## Search over pressure for a set lattice parameter c of ReWSe2S2 (P-6m2)

The question is which pressure brings the lattice parameter c of ReWSe2S2 (P-6m2) to 11.9226 Å, within 0.0300 Å. Calculations with PBE+D3(BJ) in GPAW 26.7.0 answer it. The available settings are 0, 2, 4 and 6 GPa. No others can be run.

Starting at 0 GPa yields 12.1651 Å.

The value so far is too high. It is known that pressure usually shortens the lattice parameters. This points to 2 GPa. The run there gave 11.9246 Å.

At 2 GPa, the result is 11.9246 Å. This meets the target of 11.9226 Å. The search took two runs.